We look for the share of Se replaced by S that brings the longitudinal speed of sound of ZnSe (zinc blende) to 4.623 km/s, to within 0.050 km/s, calculating with PBEsol in VASP. Only the settings 0, 25, 50, 75 and 100 % were available for the calculations.

At 0 %, the first calculation gives 4.414 km/s.
Our first run used the outermost setting there is, and the value it gave is too low. That leaves just one side to explore, so we move on to 25 %, which yields 4.593 km/s.
The result is within the tolerance, so the search is complete after two runs in total.